Shear modulus across crystals of space group Cm: finding a match to the target

Here 13 crystals of space group Cm are screened for a shear modulus of 25.76 GPa, with a tolerance of 2.00 GPa, by calculating one candidate after the other with MACE-MPA-0 in MACE 0.3.16. For each candidate, the mean nearest-neighbour distance is known from previous calculations and is shown below.

```
candidate	mean nearest-neighbour distance (Å)
Si3GeSn2	2.4755
B4SbAsP2	2.0280
PdPtSiGe	2.4670
Si7GeSn2	2.4198
Ge13C3	2.1725
BaSrZrRuO6	2.1873
Gd2AlGaO6	1.9607
Ga2In4SbAs2P3	2.5314
Si11Ge	2.3703
Zr2Sn2SeS7	2.5914
AlIn5As6	2.5940
ZnHgSe2	2.5475
MnCd5Te4Se2	2.7109
```

Since earlier results for crystals of space group Cm show that a larger mean nearest-neighbour distance mostly comes with a lower shear modulus, that relation is used to decide which candidate to try. Zr2Sn2SeS7 was calculated first and gives a shear modulus of 20.78 GPa. Being too low, this calls for a candidate with a mean nearest-neighbour distance that is smaller. Ga2In4SbAs2P3, at 2.5314 Å, gives 25.49 GPa. This is the crystal we were looking for, so the search stops here.